The task is to find which of 13 crystals that contain yttrium has an effective electron mass of 1.536 mₑ, within 0.050 mₑ. We shall calculate the effective electron mass with LDA in SIESTA, taking one candidate after another. Earlier calculations give the minimum direct gap for every candidate, as shown here.

```
candidate  structure  minimum direct gap (eV)
KYS2            R-3m                     2.69
KYSe2           R-3m                     2.54
YTaPb2F12       C222                     4.36
YScGaN3         P3m1                     1.67
LiYNCl           R3m                     3.40
YGaN2          P-4m2                     1.88
YSc2GaN4        C2/m                     1.03
YTaO4           P2/c                     4.35
YSc2GaN4          P1                     0.53
YSc2InN4       I-4m2                     0.59
YInO3            R32                     2.79
YSc2InN4          P1                     0.63
Y2Ge2O5        P-3m1                     0.82
```

Among crystals that contain yttrium, a larger minimum direct gap has mostly gone with a larger effective electron mass in earlier results, and this helps us decide what to try next. First, YTaPb2F12: the calculation gives 3.485 mₑ. Since the value is too high, we look for a smaller minimum direct gap. YScGaN3 has 1.67 eV, and its result is 0.346 mₑ. Fitting a straight line to the last two results, we expect the target near a minimum direct gap of 2.69 eV. We try KYS2, the nearest remaining candidate at 2.69 eV, and get 0.493 mₑ. Since the value is too low, we look for a larger minimum direct gap. YTaO4 has 4.35 eV, and its result is 1.566 mₑ. That falls within the tolerance, so the search among the crystals is complete.